Question: which of 14 crystals that contain tin reaches a formation energy of -2.35 eV/atom, within 0.10 eV/atom? Candidates are taken one by one and calculated with MACE-MPA-0 in MACE. The table below collects the mean nearest-neighbour distance for every candidate, as found in earlier calculations.

| candidate | mean nearest-neighbour distance (Å) |
|---|---|
| Si9Sn (I-4m2) | 2.398 |
| CuAu2Sn3 (P-6m2) | 2.750 |
| SnO2 (P4_2/nmc) | 2.048 |
| NbSn2BiO6 (Amm2) | 2.053 |
| Ca2SnO4 (Pbam) | 2.183 |
| Mg2SnO4 (Imma) | 2.042 |
| Ge5Sn7 (P3m1) | 2.656 |
| MgSn2O4 (Imma) | 2.111 |
| Sn3P2 (Pn-3m) | 2.843 |
| CaSn2PbO6 (Pmm2) | 2.133 |
| Si4Ge3Sn3 (Imm2) | 2.492 |
| NiAu2Sn (F-43m) | 2.824 |
| Ti2SnPbO6 (P4mm) | 1.981 |
| ZrTiSn2O6 (R3m) | 2.015 |

The choice is guided by a trend seen earlier for crystals that contain tin. Those with a larger mean nearest-neighbour distance mostly show a higher formation energy. For Si9Sn, the first candidate, the result is 0.06 eV/atom. Above the target. Next is Ti2SnPbO6, with a mean nearest-neighbour distance of 1.981 Å, which is smaller. The calculation gives -2.48 eV/atom. A straight line through the last two results puts the target at a mean nearest-neighbour distance of about 2.002 Å. Of the crystals left, ZrTiSn2O6 comes nearest, at 2.015 Å, and gives -2.49 eV/atom. The calculation for ZrTiSn2O6 moved away from the target. The mean nearest-neighbour distance does not decide everything, and the search continues from here. Since the value lies below the target, we take NbSn2BiO6, whose mean nearest-neighbour distance is larger at 2.053 Å. Its result is -1.79 eV/atom. The result is too high. We move to a crystal with a smaller mean nearest-neighbour distance, Mg2SnO4 (2.042 Å), which gives -2.42 eV/atom. The result is within the tolerance. This is the crystal we were searching for.